The volume per atom of SrBi2O6 (P-31m) and the strain along [11-20] under uniaxial stress needed to reach a given value

We now ask at which strain along [11-20] under uniaxial stress the volume per atom of SrBi2O6 (P-31m) reaches 16.50 Å³, to within 0.01 Å³, and we answer this with calculations using MS1 in VASP. In answering this, we are restricted to the settings at which a run can be made, namely 0, +1, +2 and +3 %.

The first run, at 0 %, gives 16.46 Å³. To correct a value that is too low, we use the fact that stretching a crystal usually gives it more volume. It points to +2 % as the next setting, for which we find 16.55 Å³.

By a linear estimate from the last two runs, the target should lie at about +0.9 %. The run at +1 %, the nearest setting available, gives 16.50 Å³. Since this is within the tolerance of the target, the search ends at this point.